Finding the biaxial strain in the (001) plane that gives BaCu2O2 (I4_1/amd) its desired minimum direct gap

The aim here is to find the biaxial strain in the (001) plane at which BaCu2O2 (I4_1/amd) attains a minimum direct gap of 1.56 eV, to within 0.01 eV. The answer comes from calculations with optB88-vdW, run in SIESTA 5.4.2. Calculations are available only at the following settings: 0, +1, +2 and +3 %.

A first calculation at 0 % yields 1.64 eV. Since the first run already used an extreme setting and its result came out too high, there was no choice about the direction of the next step. That step was +1 %, with a result of 1.55 eV. The value is acceptably close to 1.56 eV, and no further runs are required. If the value is interpolated between runs, 1.56 eV itself corresponds to roughly +0.89 %.